Among 12 crystals that contain bismuth, the aim was an effective hole mass of 1.318 mₑ to within 0.050 mₑ. Each candidate was calculated in turn with rev-vdW-DF2 in VASP 6.6.1.

Values of band gap for all candidates were already available from earlier calculations:

```
candidate	band gap (eV)
CuBiNCl (R3m)	0.325
AgBiP2Se6 (R-3)	1.091
Bi3Sb3Te3Se4S2 (P1)	0.479
BiSb3S6 (Cm)	0.713
Bi6Te7Se2 (C2/m)	0.306
Zn3Bi2S2Cl8 (C2/m)	2.629
Bi2O3 (Fd-3m)	2.370
Bi2S3 (C2/m)	0.508
ScGeBiTe4 (R3m)	0.660
BiTeCl (P6_3mc)	1.141
BiBrO (P4/nmm)	2.120
BiSb5Te3Se4S2 (P1)	0.405
```

The choice was guided by earlier results for crystals that contain bismuth: a larger band gap mostly went with a larger effective hole mass. The search began with Zn3Bi2S2Cl8, at 1.530 mₑ. To bring the value down, we picked Bi2O3, with a smaller band gap of 2.370 eV, and obtained 3.121 mₑ. The result for Bi2O3 moved away from the target, against the rule of thumb, so the band gap was not all that counted. The search went on. To bring the value down, we picked Bi2S3, with a smaller band gap of 0.508 eV, and obtained 0.959 mₑ. From a straight line through the two latest results, the target lay near a band gap of 0.817 eV. We took BiSb3S6, at 0.713 eV, and obtained 1.296 mₑ. This was the crystal the search had been looking for, found after four runs.